Biaxial strain in the (0001) plane as a means of fixing the volume per atom of HfTi3C3N (R3m)

Aim: to find the biaxial strain in the (0001) plane at which the volume per atom of HfTi3C3N (R3m) reaches 10.190 Å³, within 0.010 Å³. Method: PBEsol calculations in VASP. Calculations can be carried out at the following settings only: -1.5, -1, -0.5 and 0 %.

Run 1, at 0 %, gives 10.345 Å³. At this stage the result is too high, and stretching a crystal usually gives it more volume. Setting -0.5 % is therefore run next. It gives 10.269 Å³. Drawing a straight line through the two latest results puts the target near -1.02 %, so the next run is at -1 %. It gives 10.192 Å³. That lies within the tolerance, and no further runs are needed.